Using r2SCAN+rVV10 in VASP, we calculate the band gap of 9 crystals that contain germanium one at a time until we find one that reaches 0.71 eV within 0.10 eV. Before these calculations were made, the crystal structures had been relaxed with a different method, r2SCAN+D3(BJ).

As a guide, the following table gives the known mean atomic mass of each candidate.

| candidate | structure | mean atomic mass (u) |
|---|---|---|
| SiGeS4 | Pccm | 38.16 |
| Ge3As2P | C2/m | 66.45 |
| SiGeP2Cl2 | Pmm2 | 38.93 |
| SiGeAs2Cl2 | Pmm2 | 53.58 |
| GeS2 | Ibam | 45.58 |
| Ge3Sb2O9 | P6_3/m | 43.24 |
| Si3GeO8 | I-42m | 23.74 |
| GeSeS | C2/m | 61.22 |
| Ga2GeTe4 | R-3m | 103.21 |

Within crystals that contain germanium, earlier results show that a smaller band gap is mostly found together with a higher mean atomic mass, and we let this guide the choice.

For the first candidate, GeS2, the band gap comes to 2.21 eV. This is too high, so a crystal with a higher mean atomic mass is chosen next: Ge3As2P, with a mean atomic mass of 66.45 u. It gives 0.65 eV. With this result inside the tolerance, we have found the crystal we were looking for.